## Screening elemental crystals for a given elastic constant C11

The task is to find, among 15 elemental crystals, one whose elastic constant C11 is 1123 GPa to within 20 GPa. Each candidate is calculated in turn with LDA in CP2K.

Before starting, it helps to look at what is already known. The mean nearest-neighbour distance of each candidate has been calculated before and is given below.

\begin{tabular}{lrr}
\hline
candidate & structure & mean nearest-neighbour distance (Å) \\
\hline
Bi & Pm-3m & 3.201 \\
Se & P3\_121 & 2.460 \\
Cr & bcc & 2.413 \\
Si & I4/mmm & 2.320 \\
C & diamond & 1.530 \\
Se & P3\_221 & 2.460 \\
Sn & diamond & 2.777 \\
Ge & Pm-3m & 2.643 \\
Sb & bcc & 3.233 \\
Ni & fcc & 2.424 \\
V & bcc & 2.535 \\
As & bcc & 2.852 \\
Ge & I4/mmm & 2.408 \\
Ge & diamond & 2.421 \\
In & fcc & 3.277 \\
\hline
\end{tabular}

We can use what is known about elemental crystals. In earlier results, those with a larger mean nearest-neighbour distance mostly had a lower elastic constant C11, and we choose the next candidate accordingly. The search starts at Sb, and the elastic constant C11 we obtain is 93 GPa. That is too low, so we turn to a crystal with a smaller mean nearest-neighbour distance: Si, with 2.320 Å. It gives 147 GPa. We fell short, so next comes C, whose mean nearest-neighbour distance of 1.530 Å is smaller. Its result is 1109 GPa. That is within the tolerance, so this crystal is the one we wanted.